Which of 12 crystals that contain zinc has a volume per atom of 19.16 Å³, within 0.50 Å³? Calculations with MACE-MPA-0 in MACE, one candidate at a time, can find out.

The mean atomic mass of every candidate is already known and is listed below.

| candidate | structure | mean atomic mass (u) |
|---|---|---|
| SrTaZn4Sb4 | P2/m | 101.7 |
| ZnAu2SnSe4 | I-42m | 111.7 |
| Mg3Zn2S5 | C2/m | 36.4 |
| SrZnO2 | Cmcm | 46.2 |
| Mg6ZnO7 | R-3m | 23.1 |
| Na2ZnFeAs2 | P-4m2 | 52.8 |
| Zn2P2O7 | C2/m | 27.7 |
| HfZn2SnO6 | R3 | 52.4 |
| Zr2ZnPt | P4mm | 110.7 |
| Zn2CdHgS4 | P-42m | 71.5 |
| Zn5Te2SeS2 | R3m | 72.5 |
| MgZn2HgO4 | Pm | 52.5 |

A useful pattern holds for crystals that contain zinc in earlier results: a higher mean atomic mass mostly comes with a larger volume per atom.

1. The search starts with MgZn2HgO4, which gives 13.70 Å³.
2. Below the target, then. Next in line is Zn5Te2SeS2, chosen for its higher mean atomic mass of 72.5 u, and it gives 24.71 Å³.
3. By a linear estimate from the last two results, the target lies near a mean atomic mass of 62.4 u. The closest remaining candidate is Zn2CdHgS4, at 71.5 u, which yields 23.22 Å³.
4. Above the target, then. Next in line is Na2ZnFeAs2, chosen for its lower mean atomic mass of 52.8 u, and it gives 19.33 Å³.

That matches the target of 19.16 Å³, so this crystal is the one sought.